Which biaxial strain in the (010) plane gives MnSnN2 (C2/m) a density of 7.03 g/cm³, to a tolerance of 0.01 g/cm³? Runs with PBE in VASP settle the question. Results can be obtained at 0, +0.8, +1.6 and +2.4 % and at no other setting.

At +2.4 %, the starting point, the result is 6.80 g/cm³. The value so far is too low. Since stretching a crystal usually lowers its density, the next setting is +1.6 %, which gives 6.88 g/cm³. From the last two runs, a linear estimate puts the target at about +0.10 %. At 0 %, the nearest setting to this, the result is 7.03 g/cm³. That result lies within the tolerance, and the search is complete.